**Which of the crystals of space group Cc has the wanted longitudinal speed of sound**

One at a time, 11 crystals of space group Cc are calculated with MACE-MPA-0 in MACE until one has a longitudinal speed of sound of 7.2 km/s, within 0.2 km/s.

The volume per atom of every candidate is already known from earlier calculations. The values are these.

```
candidate   volume per atom (Å³)
Ca2MgTe3                  41.281
Al2Ga2CO4                 13.229
GeCO4                     13.108
TiSiN2O                   14.372
GeSe4C                    28.637
ZrSiN2O                   15.626
HfSiN2O                   15.210
SrGa2O4                   15.138
Si3Ge3N8                  11.683
Lu4NbAlO10                14.241
Si3GeSn2N8                13.004
```

In earlier results for crystals of space group Cc, the longitudinal speed of sound was mostly lower where the volume per atom was larger. This rule, limited to crystals of space group Cc, informs the selection.

1. Si3Ge3N8 is calculated first and gives 8.7 km/s.
2. That is too high, so next comes a crystal with a larger volume per atom: HfSiN2O, at 15.210 Å³. It gives 5.9 km/s.
3. Linear estimate from the last two results: a volume per atom of about 13.572 Å³. The closest remaining candidate is Al2Ga2CO4, at 13.229 Å³. It gives 6.5 km/s.
4. Below the target, so the search moves to a smaller volume per atom. Si3GeSn2N8, with 13.004 Å³, gives 7.3 km/s.

This is the crystal in question, and the search ends.